Which biaxial strain in the (010) plane gives TiNiSi (Pnma) a volume per atom of 13.123 Å³, to within 0.007 Å³? Calculations with SevenNet-l3i5 in SevenNet 0.13.0 are used to find out. Consider only -1.5, -1, -0.5 and 0 %, since runs at any other setting are not possible here.

At 0 %, the calculation yields 13.219 Å³. With the value too high, the next setting is chosen on the side indicated by the fact that stretching a crystal usually gives it more volume. This is -0.5 %, and the result is 13.172 Å³. Drawing a straight line through the last two results puts the target near -1.02 %. The closest setting available is -1 %. It gives 13.123 Å³. This meets the target: at -1 % the value is 13.123 Å³. The search took three runs.